We search 10 crystals that contain beryllium for a bulk modulus of 89 GPa, allowing 5 GPa. The candidates are calculated one after another with LDA, using GPAW 26.7.0.

The volume per atom of the candidates, from earlier calculations, is as follows.

| candidate | structure | volume per atom (Å³) |
|---|---|---|
| Be2Ge | antifluorite | 12.398 |
| TaBeSi | P6_3/mmc | 12.346 |
| BeHgS2 | P-4m2 | 18.617 |
| Be2AsI | P3m1 | 20.695 |
| Be2CdS3 | I-4m2 | 16.744 |
| BeCd2Te2S | I-4m2 | 25.668 |
| TiBeSi | P6_3/mmc | 12.087 |
| BeCd2Se3 | I-4m2 | 23.115 |
| Be2BiI | P3m1 | 24.370 |
| BeTe | zinc blende | 21.433 |

For crystals that contain beryllium, earlier results show that volume per atom and bulk modulus mostly move in opposite directions: a larger volume per atom usually means a lower bulk modulus. The choice follows from this.

For the first candidate, Be2BiI, the calculation gives 29 GPa.

Since the value is too low, we choose BeHgS2, whose volume per atom is smaller, at 18.617 Å³. Its result is 82 GPa.

The linear estimate from the last two results is a volume per atom of about 17.857 Å³. Of the crystals left, Be2CdS3, at 16.744 Å³, is nearest, and it gives 89 GPa.

Since this result lies within the tolerance, this crystal is the one sought.